Matching a target maximum zone-centre phonon frequency without LO shift within a set of crystals of space group R-3m

Among 11 crystals of space group R-3m, we look for one whose maximum zone-centre phonon frequency without LO shift comes to 688 cm⁻¹, with a tolerance of 20 cm⁻¹. We compute the maximum zone-centre phonon frequency without LO shift candidate by candidate, using PBEsol in Quantum ESPRESSO 7.5. From earlier calculations, I already know the bulk modulus of every candidate:

| candidate | bulk modulus (GPa) |
|---|---|
| K5ICl4 | 18 |
| Ba2CaB2O6 | 88 |
| YCuO2 | 129 |
| ScAuS2 | 70 |
| Cs2ClF | 19 |
| RbYTe2 | 30 |
| Sc4C3 | 123 |
| CsYTe2 | 30 |
| Ba2CuClO2 | 48 |
| KYTe2 | 30 |
| NaInS2 | 51 |

For crystals of space group R-3m, earlier results link a higher bulk modulus to a higher maximum zone-centre phonon frequency without LO shift in most cases, and this guides the choice.

The first candidate is Sc4C3, and its maximum zone-centre phonon frequency without LO shift is 616 cm⁻¹.

This is below the target, so we pick a crystal with a higher bulk modulus next: YCuO2, with a bulk modulus of 129 GPa. It gives 678 cm⁻¹.

That is close enough to 688 cm⁻¹, and the search ends with this crystal.